The task is to pick from 12 crystals of space group I4mm the one whose formation energy is −2.51 eV/atom, to within 0.10 eV/atom. Each candidate in turn is calculated with LDA, using Quantum ESPRESSO.

Each candidate's volume per atom, taken from earlier calculations:

<table>
<tr><th>candidate</th><th>volume per atom (Å³)</th></tr>
<tr><td>Ni6SbSe2</td><td>13.24</td></tr>
<tr><td>SrAuGe3</td><td>20.60</td></tr>
<tr><td>BaAuSi2Ge</td><td>20.35</td></tr>
<tr><td>BaCaVO4</td><td>12.78</td></tr>
<tr><td>Sc3AlInN5</td><td>10.71</td></tr>
<tr><td>SnP</td><td>21.21</td></tr>
<tr><td>CaZrAl2Pb2</td><td>22.20</td></tr>
<tr><td>ZrTiGe2O6</td><td>12.66</td></tr>
<tr><td>MgTi2PbO6</td><td>12.17</td></tr>
<tr><td>BaAl2AuGe</td><td>21.26</td></tr>
<tr><td>CaVPbO4</td><td>12.11</td></tr>
<tr><td>SrAlAg2Sb</td><td>22.16</td></tr>
</table>

In crystals of space group I4mm, a larger volume per atom tends to come with a higher formation energy. Earlier results show this, and it steers the next pick.

1. BaAuSi2Ge is tried first. Its formation energy is −0.48 eV/atom.
2. Since the value is too high, the next candidate has a smaller volume per atom. That is CaVPbO4, with 12.11 Å³. Its result is −2.53 eV/atom.

So this crystal is the one. The search took two runs.